We have 12 crystals of three elements, and we want the one whose volume per atom comes to 12.15 Å³, give or take 0.50 Å³. Each candidate gets its own MACE-MPA-0 calculation in MACE 0.3.16.

The table below gives the mean atomic mass of each candidate, which we know in advance.

```
candidate          mean atomic mass (u)
Zn2HgS3 (P6_3mc)                   71.3
Si3SO8 (C2)                        20.4
Nb2InC (P6_3/mmc)                  78.2
MnInCu2 (Heusler)                  74.2
Al3In2N5 (R-3m)                    38.1
LaNi2Pd3 (Cmmm)                    95.9
Ni2SiGe (P2_1)                     54.5
Sc2Ti2O7 (C2/m)                    27.1
Lu2HgO4 (I4/mmm)                   87.8
MgReN2 (P6_3/mmc)                  59.6
Zn2CoTe3 (Imm2)                    95.4
ZrRuN2 (R-3m)                      55.1
```

We can use a trend from earlier results: among crystals of three elements, the mean atomic mass and the volume per atom mostly rise together. So when the volume per atom should be larger, we pick a candidate whose mean atomic mass is higher. Starting with Al3In2N5, the volume per atom is 10.27 Å³. This is below the target. The next crystal is Ni2SiGe, whose mean atomic mass of 54.5 u is higher. It gives 12.10 Å³. This is the crystal we were looking for, so the search ends here.